## Searching among crystals that contain iridium for a chosen density of states near the Fermi level

Which of 14 crystals that contain iridium has a density of states near the Fermi level of 1.26 states/eV per atom, to within 0.04 states/eV per atom? To find out, the density of states near the Fermi level is calculated for one candidate at a time with LDA in SIESTA. The structures used here come from an earlier relaxation with PBEsol, a different method from the one used for the values.

What we do know beforehand is the mean atomic mass of every candidate, as follows.

| candidate | structure | mean atomic mass (u) |
|---|---|---|
| IrRu3Ge4 | R3 | 98 |
| PtIr7 | Fmm2 | 193 |
| IrRu | R-3m | 147 |
| Ni2PdIrSi2Ge2 | Pm | 77 |
| RhIrO4 | Cmmm | 60 |
| CoNiIrSi6 | P3m1 | 53 |
| CuIr2 | I4/mcm | 149 |
| SrIr2 | cubic Laves | 157 |
| AlCoCuIr | I-4m2 | 85 |
| Cu2RhIr | P3m1 | 106 |
| RhIr3 | P-6m2 | 170 |
| MnAl5Co2PtIr | Pm | 70 |
| Al4NiIrRu2 | Pmm2 | 70 |
| Mn2CoIrGe2 | P-6m2 | 84 |

Looking at earlier results for crystals that contain iridium, a higher mean atomic mass generally comes with a higher density of states near the Fermi level. This trend, limited to crystals that contain iridium, shapes the search.

We start with Ni2PdIrSi2Ge2, which gives 0.30 states/eV per atom. To bring the value up, the next choice has a higher mean atomic mass: PtIr7, at 193 u, giving 1.24 states/eV per atom. This is the crystal being sought, so the search ends here.